At which strain along [010] under uniaxial stress does the transverse strain of Y6GaInN8 (C2/m) come to -0.34 %, within 0.04 %? This is determined here with LDA calculations carried out in VASP. Only the settings -1.6, -0.8, +0.8 and +1.6 % are available for the runs.

As a starting point, a run at -0.8 % yields 0.23 %.
So far the value is too high. Since a crystal that is stretched in one direction usually shrinks across it, the next setting should lie on the side that corrects this, and +1.6 % was chosen. It gave -0.42 %.
Since the results at -0.8 % and +1.6 % bracket the target, a setting between them, +0.8 %, is tried next and gives -0.22 %.
Since the target of -0.34 % falls between the results for +0.8 % and +1.6 %, and these are neighbouring settings, no setting in between is available to try. Neither result is within the tolerance, so the search stops here. The better of the two is +1.6 %, with -0.42 %, and interpolating linearly gives about +1.28 % as the point where the target would be met.